### Finding the right biaxial strain in the (0001) plane for a target minimum direct gap of Zn5Te4S (R3m)

We want to find the biaxial strain in the (0001) plane at which Zn5Te4S (R3m) has a minimum direct gap of 0.570 eV, to within 0.006 eV. The calculations use PBEsol in VASP 6.6.1. Calculations can be done at -1.2, 0, +1.2 and +2.4 % and at no other settings.

The first run, at +1.2 %, gives 0.532 eV.
This lies below the target. To see which way the value moves, we run at +2.4 % as well and get 0.567 eV.
This is within the tolerance, and no further runs are needed.